### Strain along [1-100] under uniaxial stress as a handle on the volume per atom of CdSe (wurtzite)

Task: find the strain along [1-100] under uniaxial stress at which the volume per atom of CdSe (wurtzite) reaches 28.89 Å³, within 0.02 Å³. Each trial is an HSE06 calculation in the unnamed plane-wave code. The settings that can be run are -2.4, -1.2, 0, +1.2 and +2.4 %, and nothing in between.

The first run, at 0 %, gives 29.01 Å³. So far the result is too high, and it is known that stretching a crystal usually gives it more volume. The search therefore continues with -2.4 % and obtains 28.78 Å³. The last two runs, joined by a straight line, point to about -1.3 %. At -1.2 %, the nearest setting available, the result is 28.90 Å³. The target of 28.89 Å³ is now met within the tolerance, and the search is complete.